Target shear modulus search in crystals of four elements

Sought here is a crystal among 16 crystals of four elements with a shear modulus of 45.00 GPa, within 3.00 GPa. Values come from SevenNet-l3i5 in SevenNet, one candidate at a time.

Known values of the mean nearest-neighbour distance, from earlier calculations, for each candidate:

| candidate | structure | mean nearest-neighbour distance (Å) |
|---|---|---|
| Sr3Cu2PbO6 | P-1 | 2.154 |
| VPbSeO2 | P4/mmm | 2.265 |
| TiNbAl5Co | P4/mmm | 2.715 |
| MgZnHg2Se4 | C2 | 2.595 |
| Ba3Nb2PbO9 | P-3m1 | 2.205 |
| ZnAg2SiS4 | Pmn2_1 | 2.270 |
| W2SiGeO8 | I-4 | 1.814 |
| NdYTa2O8 | P2 | 2.002 |
| TaCuAg2Te4 | P-42m | 2.661 |
| Zn4CdGeO6 | Cm | 1.995 |
| Sc2AlInO6 | R3 | 2.000 |
| Al2AgAuO4 | C2/m | 1.981 |
| TiCo2RuSi8 | P4/mmm | 2.373 |
| Sc2CoMoO6 | C2/m | 1.985 |
| GdCdHgPt | F-43m | 3.066 |
| Hf2TaC2N | P-3m1 | 2.267 |

Among crystals of four elements, earlier results show that a larger mean nearest-neighbour distance mostly goes with a lower shear modulus, and the choice follows this.

The first candidate is Sc2AlInO6, and its shear modulus comes out as 80.25 GPa.

That is too high, so a crystal with a larger mean nearest-neighbour distance is next: TiCo2RuSi8, whose mean nearest-neighbour distance is 2.373 Å. It gives 33.81 GPa.

From the last two results, a straight line points to a mean nearest-neighbour distance near 2.283 Å. Running ZnAg2SiS4, at 2.270 Å, gives 17.39 GPa.

Contrary to the rule of thumb, ZnAg2SiS4 takes the result away from the target, showing that mean nearest-neighbour distance is not the whole story. Searching continues. Since the result falls short of the target, NdYTa2O8 follows, with a smaller mean nearest-neighbour distance of 2.002 Å, and yields 63.08 GPa.

Linear estimate: a mean nearest-neighbour distance near 2.108 Å. The closest remaining candidate is Sr3Cu2PbO6 at 2.154 Å, which yields 44.25 GPa.

That matches the target of 45.00 GPa, so this is the crystal the search was looking for. Total: five runs.